Finding a target band gap within crystals of two elements

Among 14 crystals of two elements, I search for a band gap of 2.08 eV within 0.20 eV, using HSE06+SOC in the unnamed code for one candidate after another.

For all candidates, the mean atomic mass is known in advance:

| candidate | structure | mean atomic mass (u) |
|---|---|---|
| PbF2 | fluorite | 82 |
| CoSb3 | skutterudite | 106 |
| Li2Se | antifluorite | 31 |
| LaN | rock salt | 76 |
| LiI | rock salt | 67 |
| Sb2Te3 | tetradymite | 125 |
| InSe | P6_3/mmc | 97 |
| YSb | rock salt | 105 |
| TlI | CsCl type | 166 |
| Na2Te | antifluorite | 58 |
| ZnTe | zinc blende | 96 |
| Ga2O3 | corundum | 37 |
| Li2Te | antifluorite | 47 |
| SrF2 | fluorite | 42 |

I chose candidates with this in mind: among crystals of two elements, earlier results show that the band gap is mostly smaller where the mean atomic mass is higher. Starting with Li2Se, I obtain a band gap of 3.68 eV. The result is too high. I move to a higher mean atomic mass and try Na2Te (58 u), which gives 2.60 eV. A linear estimate from the last two results points to a mean atomic mass near 71 u. The closest remaining candidate is LiI, at 67 u, which gives 4.91 eV. Contrary to the rule of thumb, LiI took the value further from the target. The mean atomic mass clearly does not decide everything, and I go on. Since the value is above the target, I choose CoSb3, whose mean atomic mass is higher at 106 u. Its result is 0.55 eV. The last two results, joined by a straight line, suggest a mean atomic mass of about 92 u. I take ZnTe (96 u) as the nearest candidate left and get 1.99 eV. This crystal meets the target of 2.08 eV, which ends the search.